Finding a crystal with a given elastic constant C33 among crystals that contain magnesium

Among 12 crystals that contain magnesium, which one has an elastic constant C33 close to 61.34 GPa? We accept anything within 4.00 GPa. Each run is a PET-OMat-S+D3(BJ) calculation in UPET.

Earlier calculations already give the volume per atom for each candidate. The table shows them.

```
candidate    structure  volume per atom (Å³)
Mg2TeS            P3m1                 27.15
Mg4Te3Se          P3m1                 31.11
MgO           wurtzite                 11.87
MgSiP2           I-42d                 20.40
MgSc2Se4          R-3m                 26.64
Mg3TeSe2         I-4m2                 28.10
CaMg2S3          P-3m1                 18.77
Mg2AsBr            R3m                 27.90
Mg5TeSe2S2         R3m                 25.62
MgSnN2            R-3m                 11.20
MgZn2Cd2Te5        R3m                 31.71
MgZnCd3Te5         R3m                 33.02
```

Among crystals that contain magnesium, earlier results link the two properties. A larger volume per atom mostly comes with a lower elastic constant C33. That guides the next choice. We start with Mg3TeSe2. The result is 52.11 GPa. Too low. We move to Mg2TeS, whose volume per atom is smaller at 27.15 Å³. That gives 65.03 GPa. That is close enough to the target. This crystal is the one, and it took two runs to find.